Matching a target band gap within crystals that contain calcium

Which of 9 crystals that contain calcium has a band gap of 1.33 eV, within 0.10 eV? We calculate the band gap one candidate at a time with PBE in GPAW 26.7.0 with local orbitals. All structures have already been relaxed with PBEsol, and we use them as they are. The table below lists the mean atomic mass of each candidate, which is already known.

```
candidate  structure  mean atomic mass (u)
CaBe2As2       P-3m1                    42
CaCd2As2       P-3m1                    83
Ba2CaWO6        I4/m                    59
CaCS3           R-3c                    30
CaFe2As2      I4/mmm                    60
SrCaTi2O6       Pmm2                    32
Ba2CaWSe6       I4/m                    97
CaSe3C          R-3c                    58
CaCdC2O6         R-3                    27
```

The search relies on earlier results for crystals that contain calcium, in which a higher mean atomic mass mostly comes with a smaller band gap.

For CaFe2As2, the first candidate, we get 0.00 eV. The last value lies below the target, so the next candidate needs a lower mean atomic mass. We choose CaCS3 (30 u), which gives 1.40 eV. This is the crystal in question, and the search ends after two runs.